# Screening point defects in crystals that contain oxygen for a target change in volume per atom

Among 10 point defects in crystals that contain oxygen, one with a change in volume per atom of -2.1 % to within 0.1 % is sought. Candidates are calculated one after another, using MACE-MPA-0 in MACE. The distance to the site's neighbours of each candidate is known from earlier calculations and is listed below.

```
candidate  crystal structure                                                              defect  mean distance to neighbours (Å)
GaIn3O6                   R3                                          Pb-doped, cell of 40 atoms                            2.239
Mg2Sn3O8              P6_3mc                                          Li-doped, cell of 26 atoms                            2.230
MgZn5O6                 C222                                           S-doped, cell of 24 atoms                            2.264
Mg4TiSiO8               P3m1                                                             6.25% F                            2.059
MgTiO3                   R-3                                                            12.5% Nb                            2.033
AlGaIn2O6              P-6m2                                          Zn-doped, cell of 40 atoms                            2.059
SnSiO4               P-42_1m                                          Ti-doped, cell of 24 atoms                            1.976
ScCuSO                  Pmm2                                                            12.5% Zn                            2.165
InGaZnO4                 R3m                                                             6.25% N                            2.125
AlGaCu2O4              P-3m1  Cd-doped, −3% biaxial strain in the (0001) plane, cell of 32 atoms                            2.050
```

Among point defects in crystals that contain oxygen, a larger distance to the site's neighbours has in earlier results mostly gone with a larger change in volume per atom, and the choice is made accordingly. The first calculation, for ScCuSO with 12.5% Zn, gives 0.3 %. The result is too high. The next candidate therefore has a smaller distance to the site's neighbours: MgTiO3 with 12.5% Nb, at 2.033 Å, which gives 0.8 %. Against the rule of thumb, MgTiO3 with 12.5% Nb lies further from the target than the previous candidate. The distance to the site's neighbours is therefore not the only factor, and the search goes on. As the result lies above the target, Ti-doped SnSiO4 is chosen next for its smaller distance to the site's neighbours of 1.976 Å. It yields -2.2 %. This lies within the tolerance, which identifies this crystal as the one sought.